**Finding the thickness of a film with (11-20) faces that gives BP (R-3m) its target mean nearest-neighbour distance**

We want the thickness of a film with (11-20) faces at which the mean nearest-neighbour distance of BP (R-3m) comes to 1.797 Å, give or take 0.001 Å. Calculations with PBE in the unnamed code should tell us. The settings available for runs are 4.8, 6.4, 8.1 and 9.7 Å, and only those.

The first run, at 8.1 Å, gives 1.818 Å. Since the result is too high and a single run gives no direction, we add a run at 6.4 Å, which gives 1.805 Å. The last step went the right way but not far enough, so we go further, to 4.8 Å. It gives 1.797 Å. Good enough: it is inside the tolerance band around 1.797 Å, so no further runs are needed.